Our question concerns NaCl (rock salt): which biaxial strain in the (001) plane yields a density of 2.22 g/cm³ within 0.01 g/cm³? We proceed by running PBEsol calculations in GPAW. Since calculations could be done at -1.5, -0.75, 0, +0.75 and +1.5 % only, the question must be answered among these values.

At −1.5 %, the starting point, the result is 2.28 g/cm³.

At present the result is too high. We know that stretching a crystal usually lowers its density, and this points towards 0 %. That setting gives 2.22 g/cm³. Since this is within the tolerance of the target value, the search is complete after two runs.